Target: an effective electron mass of 0.265 mₑ, within 0.007 mₑ. Candidates: 11 crystals that contain bromine. Method: r2SCAN in GPAW 26.7.0, one candidate per run. The table lists the band gap of each candidate, taken from earlier calculations.

| candidate | band gap (eV) |
|---|---|
| KInBr2 (P-3m1) | 3.088 |
| MgBrF (P6_3/mmc) | 4.634 |
| RbBr (rock salt) | 4.891 |
| Rb2SnBr6 (Fm-3m) | 1.673 |
| SrCa2AsBr3 (P4/mmm) | 1.733 |
| LiBr (wurtzite) | 5.593 |
| CsRbSnI5Br (Imm2) | 0.514 |
| Cs3HBr2 (P-6m2) | 3.236 |
| Na2AgSbBr6 (Fm-3m) | 1.014 |
| SrBrF (P4/nmm) | 5.865 |
| Cu2HgBr4 (I-42m) | 0.353 |

In earlier results for crystals that contain bromine, a larger effective electron mass mostly comes with a larger band gap. Candidates are chosen with this in mind. First, SrBrF: the effective electron mass is 0.519 mₑ. Since the value is too high, we try Cu2HgBr4. Its band gap of 0.353 eV is smaller. The result is 0.182 mₑ. By a straight line through the last two points, the target lies near a band gap of 1.711 eV. We take SrCa2AsBr3, with 1.733 eV, and obtain 0.429 mₑ. A straight line through the last two results puts the target at a band gap of about 0.817 eV. Of the remaining candidates, Na2AgSbBr6 comes nearest, at 1.014 eV. It gives 0.277 mₑ. Linear estimate: a band gap of about 0.957 eV. Nearest remaining candidate: CsRbSnI5Br, at 0.514 eV. Result: 0.262 mₑ. This crystal is the one sought, and the search stops.